# Target maximum zone-centre phonon frequency without LO shift: a search over crystals that contain arsenic

Which of 13 crystals that contain arsenic has a maximum zone-centre phonon frequency without LO shift of 523.71 cm⁻¹, within 20.00 cm⁻¹? We compute the maximum zone-centre phonon frequency without LO shift one candidate at a time with PET-OMAD-S in UPET 0.3.1. Each candidate's volume per atom, from earlier calculations:

| candidate | volume per atom (Å³) |
|---|---|
| AlGa2Sb2As (P3m1) | 26.7 |
| B5SbAs2P2 (R3m) | 13.6 |
| Al2AsP (R-3m) | 17.0 |
| Al2In3As4N (R3m) | 23.3 |
| In5As2PN2 (R3m) | 22.1 |
| Sr2ScAsO6 (P4/mmm) | 12.3 |
| Al2Ga4As3P3 (P3m1) | 21.5 |
| AlGa3Bi2As2 (Cmm2) | 27.0 |
| Ag6AsPTe8 (Pm) | 29.9 |
| Mg4CuAs3 (P-6m2) | 21.1 |
| AlSbAsN (P3m1) | 20.5 |
| Ga3AsN2 (I-4m2) | 14.5 |
| MoSiAs (P4/nmm) | 15.1 |

The choice is guided by earlier results for crystals that contain arsenic: where the volume per atom is larger, the maximum zone-centre phonon frequency without LO shift is mostly lower.

For AlSbAsN, the first candidate, the result is 657.35 cm⁻¹. Too high. Next is AlGa2Sb2As, with the larger volume per atom of 26.7 Å³, giving 351.12 cm⁻¹. The last two results, joined by a straight line, suggest a volume per atom of roughly 23.2 Å³. The remaining candidate nearest to it, Al2In3As4N at 23.3 Å³, yields 503.89 cm⁻¹. That matches 523.71 cm⁻¹ within tolerance, and this crystal is the one looked for, found after three runs.